Calculations with r2SCAN in VASP are used to find out at which share of Be replaced by Cu the mean nearest-neighbour distance of BeS (zinc blende) equals 2.148 Å, to within 0.002 Å. Calculations are possible at 0, 25, 50, 75 and 100 %. Settings in between these values are not covered.

The first run, at 100 %, gives 2.236 Å.

With the first run at the edge of the available settings already too high, the search can only continue in one direction. It proceeds to 75 %, where the result is 2.147 Å.

That is close enough to the target of 2.148 Å, and the search stops after two runs.